## Picking out one of the crystals of four elements by its effective hole mass

This search asks which of 12 crystals of four elements reaches an effective hole mass of 3.42 mₑ, within 0.07 mₑ. We use optB88-vdW in SIESTA 5.4.2 and calculate one candidate at a time. The structures themselves come from an earlier relaxation with PBE, not from the method used for the properties. The following table gives, for each candidate, the band gap found in earlier calculations.

\begin{tabular}{lrr}
\hline
candidate & structure & band gap (eV) \\
\hline
Zr2TiSiO8 & Cmmm & 1.6 \\
AlGa3In2P6 & Pm & 1.1 \\
Y2ScInN4 & Cm & 1.0 \\
AlGa2BN4 & Pm & 2.9 \\
K2TaNbO6 & P4mm & 1.5 \\
Ga2BAsN4 & Pm & 0.5 \\
AlGaInAs3 & Imm2 & 0.3 \\
SiGeSn2O8 & P2/m & 0.9 \\
AlGa2In3P6 & Pm & 1.0 \\
Zr2SiGeO8 & Cmmm & 1.1 \\
WMoPb2O8 & I-4 & 2.9 \\
Ca2WMoO8 & C2 & 3.1 \\
\hline
\end{tabular}

Earlier results for crystals of four elements show that those with a larger band gap mostly have a larger effective hole mass. We used this to guide our choice of candidates. First we calculate Zr2TiSiO8, which gives 1.97 mₑ. That is too low. The next candidate should have a larger band gap, so we choose Ca2WMoO8, with 3.1 eV, and obtain 3.44 mₑ. With 3.44 mₑ, Ca2WMoO8 is a crystal that meets the target. That took two runs.